We look for a density of states near the Fermi level of 0.41 states/eV per atom, to within 0.05 states/eV per atom, among 11 crystals that contain tantalum, calculating the candidates one by one with PBE in the unnamed code. From earlier calculations, the mean nearest-neighbour distance of each candidate is already known, and the table below lists these values.

```
candidate                  mean nearest-neighbour distance (Å)
TaZn2Ru (Heusler)                                         2.67
TiTaAl2 (P2/m)                                            2.84
TaCo2Ir (P4/mmm)                                          2.64
TaRu (CsCl type)                                          2.75
TiTaC2 (R-3m)                                             2.20
TaVN2 (Imm2)                                              2.13
TiTaNb3Ru5 (Pm)                                           2.65
TaSi2 (P6_222)                                            2.58
BaTaO3 (cubic perovskite)                                 2.23
Ta2Ga3 (P4/m)                                             2.66
LiErTa (P6_3/mmc)                                         2.73
```

Earlier results for crystals that contain tantalum show that those with a larger mean nearest-neighbour distance mostly have a higher density of states near the Fermi level, and we use this to guide the choice.

The first candidate is TaCo2Ir, and its density of states near the Fermi level comes out as 0.82 states/eV per atom. The value is too high. TaSi2 has a smaller mean nearest-neighbour distance, namely 2.58 Å, so it comes next, giving 0.37 states/eV per atom. This is the crystal we were looking for, and the search ends here.